Target: a minimum direct gap of 4.063 eV, within 0.100 eV. The candidates are 11 crystals of four elements. Their minimum direct gap is calculated one by one with DD-PBE0 in VASP. All structures had first been relaxed with r2SCAN. Known values of the mean atomic mass for the candidates are these.

```
candidate	structure	mean atomic mass (u)
SrCaZr2O6	P4/mmm	41
Mg2AlAgTe4	I-42m	87
Ba2TiPbO6	Fm-3m	63
Ba2HfTiO6	Fm-3m	60
HfTiN2O	I4mm	54
SrCaSn2O6	P4/mmm	46
Cu4SiGeS6	P1	46
Ca3HfTiO7	I4mm	38
Ba2ZrTiO6	Fm-3m	51
Li4SiGeS6	P1	27
Mg2GeSnO6	R3	34
```

Earlier results for crystals of four elements show a trend. Those with a higher mean atomic mass mostly have a smaller minimum direct gap. This guides the choice. The rule applies only to crystals of four elements.

First candidate: Li4SiGeS6. The calculation gives 4.390 eV. The result is above the target. So a crystal with a higher mean atomic mass comes next: Ca3HfTiO7, at 38 u. It yields 3.974 eV. This crystal is the one sought. The search ends.